### Finding the share of S replaced by Se at which LaS (rock salt) reaches a set lattice parameter a

Sought is the share of S replaced by Se that brings the lattice parameter a of LaS (rock salt) to 6.007 Å, to within 0.010 Å, as calculated with PBEsol in SIESTA 5.4.2. At settings other than 0, 25, 50, 75 and 100 %, no runs are possible.

To begin, 0 % is tried, giving 5.825 Å. Result of the first run: too low, at an extreme setting. That leaves the settings on one side only. Next: 50 %, which gives 5.947 Å. The straight line through the last two points meets the target near 75 %. Next, then, is 75 %, with 6.001 Å. Since this lies within the tolerance of the target value, no further runs are needed.